Problem: which of 11 crystals of space group R-3 that contain oxygen has a band gap of 2.0 eV, within 0.1 eV? The band gap is calculated with PBE+U in SIESTA, one candidate at a time. Each candidate's mean atomic mass is listed here:

| candidate | mean atomic mass (u) |
|---|---|
| Li8TiO6 | 13.3 |
| MgTiO3 | 24.0 |
| Li2TaNbO6 | 38.4 |
| Li2NbVO6 | 25.4 |
| MnNiO3 | 32.3 |
| Li8SnO6 | 18.0 |
| Li8HfO6 | 22.0 |
| TiRuO3 | 39.4 |
| Li2NbBiO6 | 41.2 |
| MnCoO3 | 32.4 |
| MgGeO3 | 29.0 |

Since earlier results for crystals of space group R-3 that contain oxygen mostly pair a higher mean atomic mass with a smaller band gap, this trend directs the search. First comes Li2NbBiO6. Its band gap is 0.9 eV. Since the value is too low, the search moves to a lower mean atomic mass. The choice is MnNiO3 (32.3 u), which gives 1.7 eV. From the last two results, a linear estimate points to a mean atomic mass of about 29.0 u. Of the remaining crystals, MgGeO3, at 29.0 u, is nearest. It gives 3.2 eV. Based on the results so far and the search rule, the mean atomic mass of the wanted crystal should lie between 29.0 u and 32.3 u. None of the untried candidates has a value there, so the search stops without a result. The closest value, 1.7 eV, belongs to MnNiO3.